### Search over strain along [0001] under uniaxial stress for a chosen density of GaInP2 (P3m1)

A density of 4.637 g/cm³, within 0.004 g/cm³, is targeted for GaInP2 (P3m1) by varying the strain along [0001] under uniaxial stress. All runs were made in VASP 6.6.1 with LDA. Runs can only be performed at the following settings: -1.6, -0.8, 0, +0.8 and +1.6 %.

At 0 %, a value of 4.615 g/cm³ is obtained. The value so far is too low. Since stretching a crystal usually lowers its density, the next run uses -1.6 %, which gives 4.656 g/cm³. From a straight line through the two most recent results, the target should be met near -0.86 %. The run was made at -0.8 %, the nearest possible setting, giving 4.636 g/cm³. This falls within the tolerance, so the search is complete after three runs.